Picking out a crystal of wanted mean nearest-neighbour distance from crystals that contain sulfur

We search 8 crystals that contain sulfur for one with a mean nearest-neighbour distance of 2.17 Å, within 0.02 Å, computing candidates one by one with PET-OMat-S in UPET.

The table below lists the mean atomic mass of each candidate, which is already known.

```
candidate            mean atomic mass (u)
Be3CdSe2S2 (R3m)                    45.19
Mg2Zn2Te2SeS (Pm)                   68.20
PdPtS2 (Pmm2)                       91.41
GeSnTeS (Cm)                        87.75
CuS2 (Pa-3)                         42.56
Mg2Cd2TeS3 (P3m1)                   62.15
Hg6Te2SeS3 (P3m1)                  136.16
Zn3Cd3Te2Se2S2 (Pm)                 84.22
```

The choice is guided by earlier results for crystals that contain sulfur: where the mean atomic mass is higher, the mean nearest-neighbour distance is mostly larger as well. For Mg2Zn2Te2SeS, the first candidate, the result is 2.53 Å. Too high. Moving to a lower mean atomic mass, we try CuS2 (42.56 u) and get 2.17 Å. This crystal is the one sought, so the search ends after two runs.